The aim of this part is to find the biaxial strain in the (0001) plane at which the mean nearest-neighbour distance of InAlN2 (P3m1) reaches 1.9510 Å, to within 0.0007 Å, using PBE+D3 calculations in Quantum ESPRESSO. Only the settings -1, -0.5, 0, +0.5 and +1 % were available for the runs.

The first run, at 0 %, gives 1.9576 Å. Physics gives a clear hint here: stretching a crystal usually moves its atoms apart. With the value too high, the next setting to try was −0.5 %, and it produced 1.9542 Å.

A linear estimate from the last two runs puts the target near −0.97 %, so I chose the nearest available setting, −1 %, where the result is 1.9507 Å. This meets the target of 1.9510 Å within the tolerance, which brought the search to an end.